**Shear modulus as the selection criterion among crystals that contain niobium**

The aim was to find which of 11 crystals that contain niobium had a shear modulus of 91.28 GPa, within 4.00 GPa. The shear modulus was calculated for one candidate at a time with PET-OMAD-S in UPET 0.3.1. For reference, the candidates' formation energies from earlier calculations were as follows.

<table>
<tr><th>candidate</th><th>formation energy (eV/atom)</th></tr>
<tr><td>HfTa2Nb2N5 (I4/mmm)</td><td>-1.32</td></tr>
<tr><td>Ta3NbCN3 (Cm)</td><td>-0.67</td></tr>
<tr><td>NbMo2 (Fmmm)</td><td>-0.05</td></tr>
<tr><td>NbRhSi (half-Heusler)</td><td>-0.68</td></tr>
<tr><td>NbMo2 (CdI2 type)</td><td>-0.07</td></tr>
<tr><td>TaNbN2 (Pmc2_1)</td><td>-0.91</td></tr>
<tr><td>HfTa2Nb2C5 (P1)</td><td>-0.76</td></tr>
<tr><td>TaNb2N3 (R32)</td><td>-1.36</td></tr>
<tr><td>Ti2Nb2CN3 (P4mm)</td><td>-1.41</td></tr>
<tr><td>ZrNbW (Imma)</td><td>-0.03</td></tr>
<tr><td>NbW3Si7Ge (I4mm)</td><td>-0.42</td></tr>
</table>

The choice of candidates followed a trend seen in earlier results for crystals that contain niobium: where the formation energy was higher, the shear modulus was mostly lower.

The first calculation, for TaNb2N3, returned 192.90 GPa.

Above target, so the search moved to a higher formation energy: NbW3Si7Ge (-0.42 eV/atom) gave 152.56 GPa.

The result lay above the target. The next candidate, ZrNbW, had a higher formation energy (-0.03 eV/atom) and gave 41.38 GPa.

From the last two points, a straight line gave about -0.21 eV/atom for the formation energy at the target. NbMo2 (CdI2 type), with -0.07 eV/atom, was nearest among those left and gave 75.15 GPa.

Search outcome: no match after four runs. Expected formation energy of the wanted crystal, from the data and the search rule: -0.42 eV/atom to -0.07 eV/atom. Untried candidates in that range: none. Closest result: NbMo2 (CdI2 type), 75.15 GPa.